At which biaxial strain in the (110) plane does the mean nearest-neighbour distance of ZnS (zinc blende) come to 2.363 Å, within 0.001 Å? This was determined from PET-OMat-S calculations performed in UPET 0.3.1. Runs are available at -1.5, -0.75, 0, +0.75 and +1.5 % and at no other settings.

At 0 %, the initial run gave a value of 2.359 Å.

The next setting, +0.75 %, was selected on physical grounds: the value so far was too low, and stretching a crystal usually moves its atoms apart. This run gave 2.363 Å. The result is within the tolerance, and no further runs were needed. In total the search took two runs.